# Target minimum direct gap among crystals that contain scandium

Which of 14 crystals that contain scandium has a minimum direct gap of 2.426 eV, within 0.100 eV? Candidates are calculated one at a time with r2SCAN+SOC in the unnamed plane-wave code. For each candidate, the mean nearest-neighbour distance has been calculated before. These values are summarised in the table that follows.

| candidate | mean nearest-neighbour distance (Å) |
|---|---|
| Sc3Ga5N8 (P3m1) | 1.9746 |
| ScB3N4 (P-43m) | 1.6929 |
| LuScAs2O8 (I-4m2) | 1.7718 |
| ScBN2 (R3m) | 1.7010 |
| Sc3AgAs2Se2 (P-4m2) | 2.6085 |
| ScCuSe2 (I-42d) | 2.4737 |
| ScN (rock salt) | 2.2490 |
| ScNbO4 (P2/c) | 1.9424 |
| ScCuTe2 (I-42d) | 2.6579 |
| ScGa2BN4 (P3m1) | 1.8171 |
| Sc3In2N5 (Immm) | 2.2530 |
| ScAl2BN4 (P3m1) | 1.7892 |
| ScIn2BN4 (P3m1) | 1.9192 |
| ScAl3N4 (P-43m) | 1.9330 |

Among crystals that contain scandium, a larger mean nearest-neighbour distance mostly goes with a smaller minimum direct gap. This is known from earlier results. We use it to choose the next candidate. Candidate 1 is ScCuSe2. Its minimum direct gap is 1.447 eV. Since the value is too low, ScN is taken next for its smaller mean nearest-neighbour distance of 2.2490 Å. The result is 1.276 eV. Contrary to the expected trend, ScN lies further from the target. The mean nearest-neighbour distance alone does not decide the outcome. Since the value is too low, ScNbO4 is taken next for its smaller mean nearest-neighbour distance of 1.9424 Å. The result is 4.044 eV. This result is too high, so the next candidate should have a larger mean nearest-neighbour distance. It is Sc3Ga5N8, with a mean nearest-neighbour distance of 1.9746 Å, and gives 2.479 eV. The result agrees with the target of 2.426 eV within the tolerance. This crystal is the one looked for.